Finding the strain along [100] under uniaxial stress that gives KHf2BiO6 (Pmm2) a target mean nearest-neighbour distance

The target here is a mean nearest-neighbour distance of 2.1596 Å for KHf2BiO6 (Pmm2), accepted within 0.0008 Å. Runs at different values of the strain along [100] under uniaxial stress are calculated with PET-OMat-S in UPET 0.3.1 until one meets it. No run can be made at settings other than -1.5, 0, +1.5 and +3 %.

The first run, at 0 %, gives 2.1546 Å.

The next setting follows from the fact that stretching a crystal usually moves its atoms apart. Since the value so far is too low, the run is made at +1.5 %, and the result is 2.1599 Å.

With this result inside the tolerance, the workflow stops, having used two runs in total.